Question for this entry: at which pressure does the lattice parameter c of Zr4AlN3 (P6_3/mmc) come to 24.544 Å (within 0.020 Å)? I answer it with PET-OMAD-S runs in UPET 0.3.1. I can only run the calculations at 0, 2.5, 5, 7.5 and 10 GPa.

Run 1 at 0 GPa: 24.839 Å. The current value is too high, and pressure usually shortens the lattice parameters. That points me to 5 GPa, which came out at 24.603 Å. The last step went the right way but not far enough, so I went further, to 10 GPa. It gives 24.393 Å. A straight line through the last two runs reaches the target at about 6.4 GPa. The nearest setting available is 7.5 GPa, which gives 24.495 Å. The search ends here. 24.544 Å lies between what 5 GPa and 7.5 GPa give, and there is nothing available between them. Both results are outside tolerance. Closest: 7.5 GPa, 24.495 Å. Linear estimate for the target: about 6.4 GPa.